The goal was to identify which of 8 crystals that contain tellurium has a minimum direct gap of 0.29 eV to within 0.01 eV. For this purpose, the minimum direct gap was calculated with PBE+D3 in ABINIT, one candidate after another. The crystal structures used in these calculations had been relaxed beforehand with PBE+D3(BJ).

The table below gives the known mean atomic mass for every candidate.

| candidate | structure | mean atomic mass (u) |
|---|---|---|
| Al2TeSe | R3m | 65 |
| In4TeSe2S | P3m1 | 97 |
| As2Te2Se | R3m | 97 |
| Ga4TeSe2S | P3m1 | 75 |
| Bi2Te3 | R-3m | 160 |
| InTe | P6_3/mmc | 121 |
| Ga2TeSe | R3m | 87 |
| As2Te2Se | R-3m | 97 |

For crystals that contain tellurium, a higher mean atomic mass has mostly been found alongside a smaller minimum direct gap in earlier results, which informed the order in which candidates were examined. The first candidate, Bi2Te3, gives a minimum direct gap of 0.25 eV. The value falls short of the target, and we therefore selected InTe, whose mean atomic mass of 121 u is lower. Its calculation gives 0.30 eV. This candidate is accordingly the crystal in question, which brought the search to an end.